Exercise: which of 10 crystals of two elements has a maximum zone-centre phonon frequency without LO shift of 212.3 cm⁻¹, within 9.0 cm⁻¹? The maximum zone-centre phonon frequency without LO shift is calculated with AM05 in SIESTA 5.4.2, one candidate at a time.

Each candidate comes with a known mean atomic mass, shown in the table.

| candidate | mean atomic mass (u) |
|---|---|
| InF3 (R-3c) | 43.0 |
| NiSb (NiAs type) | 90.2 |
| NiPt (P4/mmm) | 126.9 |
| NiAs (NiAs type) | 66.8 |
| In2Ag (antifluorite) | 112.5 |
| LaBi3 (Cu3Au type) | 191.5 |
| CaAl2 (I4/mmm) | 31.3 |
| LiMg (CsCl type) | 15.6 |
| NiP (NiAs type) | 44.8 |
| NiBi (NiAs type) | 133.8 |

Earlier results for crystals of two elements show that those with a higher mean atomic mass mostly have a lower maximum zone-centre phonon frequency without LO shift. We use this to choose the next candidate. First we calculate NiSb. This gives 288.4 cm⁻¹. The value exceeds the target. Next is NiPt, with a higher mean atomic mass, namely 126.9 u. The calculation gives 261.2 cm⁻¹. This is too high. So we pick a crystal with a higher mean atomic mass: NiBi, with 133.8 u. It gives 206.2 cm⁻¹. This is the crystal sought. We found it after three runs.